We look for the share of Zr replaced by Nb that brings the mean nearest-neighbour distance of ZrB2 (P6/mmm) to 2.0493 Å, to within 0.0030 Å, with PBE calculations run in the unnamed plane-wave code. You can run the calculation at 0, 25, 50, 75 and 100 %, but at no other setting.

Starting point: 100 %, giving 2.0116 Å. With the starting setting at one end of the range giving too low a value, all remaining candidates lie on one side. Running 50 % gives 2.0285 Å. The target is still not reached after a step in the right direction, so the next run is at 0 %: 2.0695 Å. A straight line through the last two results points to roughly 25 %. We take 25 %, the nearest setting available, and get 2.0472 Å. The result is close enough to 2.0493 Å, and the search ends here.